A crystal is sought among 11 crystals that contain sodium whose density of states near the Fermi level lies within 0.010 states/eV per atom of 0.227 states/eV per atom. The candidates are calculated in turn with LDA, run in VASP 6.6.1. All calculations used structures previously relaxed with PBE. The search is guided by the mean atomic mass, which is known for all candidates:

```
candidate	structure	mean atomic mass (u)
NaLiNbSe2	P3m1	56.16
NaLaVO4	I4mm	39.55
Na2Au3	Immm	127.38
RbNaNbSe2	P3m1	71.86
Na2CdPb	F-43m	91.40
NaLaRu2O6	P4/mmm	46.00
CsNaNbSe2	P3m1	81.35
Na2MnSnTe4	Cm	91.25
KNaAu2	P4/mmm	114.01
NaSr2CBr	P4mm	58.03
KNaNbSe2	P3m1	62.59
```

For crystals that contain sodium, earlier results suggest that a higher mean atomic mass usually comes with a lower density of states near the Fermi level, so the choice follows that trend. The calculation for KNaAu2, the first candidate, gives a density of states near the Fermi level of 0.151 states/eV per atom. A candidate with a lower mean atomic mass should bring the value up. The next one is Na2CdPb, whose mean atomic mass is 91.40 u, and it gives 0.230 states/eV per atom. Since this value is within the tolerance of the target, the crystal is the one sought, found after two runs.